**The pressure at which CuIrWMo (Pmm2) reaches a chosen lattice parameter b**

Using PET-OMat-S in UPET 0.3.1, I searched for the pressure at which the lattice parameter b of CuIrWMo (Pmm2) equals 4.350 Å, within a tolerance of 0.004 Å. Only the settings 0, 5, 10 and 20 GPa can be run, and no values in between.

The first run, at 5 GPa, gave 4.372 Å.

With the result too high, I relied on the fact that pressure usually shortens the lattice parameters. That points towards 20 GPa, which gave 4.309 Å.

Drawing a straight line through the last two results, one arrives at about 10.2 GPa. The closest setting available is 10 GPa, and it gave 4.350 Å.

As this is within the tolerance, no further runs were needed. The search took three runs in total.